# Finding a crystal with a given change in volume per atom among point defects in crystals that contain arsenic

The task is to find, among 16 point defects in crystals that contain arsenic, a crystal whose change in volume per atom is 1.37 %. A deviation of 0.09 % is allowed. The calculations use PET-OMAD-S in UPET 0.3.1, one crystal after another.

Start with what is known. Earlier calculations give the following distances to the site's neighbours for the candidates.

| candidate | crystal structure | defect | mean distance to neighbours (Å) |
|---|---|---|---|
| Ga5Sb3As2 | R3m | Te-doped, cell of 30 atoms | 2.706 |
| Al4InSbAs4 | Imm2 | Zn-doped, cell of 30 atoms | 2.533 |
| GaInAs2 | Cm | 16.7% S | 2.555 |
| Ga4In3As5P2 | R3m | 6.67% Te | 2.755 |
| CaLi2ZrAs4 | P4mm | 12.5% Mg | 2.688 |
| AlGa3Sb2As2 | P-4m2 | 16.7% Zn | 2.462 |
| GaIn2As3 | P3m1 | Sb-doped, cell of 36 atoms | 2.754 |
| Ga3Sb2As | P3m1 | Sn-doped, +3% biaxial strain in the (0001) plane, cell of 24 atoms | 2.604 |
| Nb4As3P | Cm | C-doped, cell of 48 atoms | 2.362 |
| WMoAsP3 | Cm | 25% Se | 2.570 |
| AlAs | Cmc2_1 | Sn-doped, −1% biaxial strain in the (10-10) plane, cell of 32 atoms | 2.598 |
| GaB5As6 | Pmm2 | Pb-doped, cell of 24 atoms | 2.578 |
| LaRhAs | I4_1md | 10% Si | 2.260 |
| Al3Ga3SbAs5 | P3m1 | 11.1% Si | 2.412 |
| Y4ScAs5 | I4/m | Ti-doped, cell of 40 atoms | 2.713 |
| AlGaInAs3 | P3m1 | 25% Zn | 2.457 |

To choose, we look at earlier results for point defects in crystals that contain arsenic. There, a larger change in volume per atom mostly goes with a larger distance to the site's neighbours.

First we calculate Zn-doped Al4InSbAs4. This gives −0.28 %.

The value falls short of the target. Next is CaLi2ZrAs4 with 12.5% Mg, with a larger distance to the site's neighbours, namely 2.688 Å. The calculation gives 0.97 %.

A linear estimate from the last two results gives a distance to the site's neighbours of about 2.738 Å. Among the crystals left, Sb-doped GaIn2As3 is nearest, at 2.754 Å. There we get 1.22 %.

We are too low. A crystal with a larger distance to the site's neighbours should help. Ga4In3As5P2 with 6.67% Te has 2.755 Å and gives 1.40 %.

This is the crystal sought. We found it after four runs.